**FeCoCuPd (Pmmm): setting the mean nearest-neighbour distance by biaxial strain in the (001) plane**

The question is which biaxial strain in the (001) plane brings the mean nearest-neighbour distance of FeCoCuPd (Pmmm) to 2.61 Å, within 0.01 Å. Calculations with PET-OMat-S in UPET 0.3.1 answer it. The set of possible settings is limited to -3, -1.5, 0, +1.5 and +3 %.

The search starts at 0 %. The result is 2.55 Å. So far the result is too low. Since stretching a crystal usually moves its atoms apart, the next setting is +1.5 %. It gave 2.58 Å. The linear estimate from the last two runs is about +3.0 %. The closest setting on offer is +3 %. The result is 2.61 Å. This run, at +3 %, hits the target with 2.61 Å.

Below is the full list of runs, from first to last.

| strain (%) | mean nearest-neighbour distance (Å) |
|---|---|
| 0 | 2.55 |
| 1.5 | 2.58 |
| 3 | 2.61 |